### Matching a prescribed elastic constant C44 within a set of crystals of space group P3m1

Which of 10 crystals of space group P3m1 has an elastic constant C44 of 21.8 GPa, within 3.0 GPa, is settled here by calculating the candidates one after another with SevenNet-l3i5 in SevenNet 0.13.0.

The table below lists the mean nearest-neighbour distance of each candidate, taken from earlier calculations.

| candidate | mean nearest-neighbour distance (Å) |
|---|---|
| HfTiCN | 2.2175 |
| Al2InSb2As | 2.6206 |
| GaInBiAs | 2.7070 |
| HfMoC | 2.1608 |
| Nb2GeC | 2.1446 |
| Tl2CO | 2.2584 |
| NbVC | 2.0654 |
| TaSi2C3 | 1.9407 |
| HgPbTe2 | 2.9641 |
| TiGeC2 | 2.0076 |

The choice of the next candidate draws on earlier results for crystals of space group P3m1: there, a larger mean nearest-neighbour distance mostly accompanies a lower elastic constant C44.

With HfMoC as the first candidate, the result is 78.7 GPa. With the value too high, GaInBiAs follows, having a larger mean nearest-neighbour distance of 2.7070 Å. It gives 12.4 GPa. According to a linear estimate from the last two results, the target lies at a mean nearest-neighbour distance of about 2.6296 Å. Among those left, Al2InSb2As is nearest (2.6206 Å) and gives 16.1 GPa. Too low a result points to a smaller mean nearest-neighbour distance, and Tl2CO, at 2.2584 Å, is calculated next, yielding 23.3 GPa. Here the tolerance is met, and this crystal is the one that was looked for.